We sought the biaxial strain in the (010) plane at which the density of LaTi3Si4 (Pm) reaches 4.994 g/cm³, within 0.010 g/cm³, using LDA calculations in VASP. Only the settings -3.6, -2.4, -1.2 and 0 % can be computed.

The initial run at 0 % resulted in 4.858 g/cm³. So far the result is too low. It is known that stretching a crystal usually lowers its density. The search therefore moves to -1.2 %. There the value is 4.923 g/cm³.

Drawing a straight line through the last two results gives about -2.5 % for the target. The closest setting available, -2.4 %, gave 4.989 g/cm³. This meets the tolerance. In total, the search required three runs.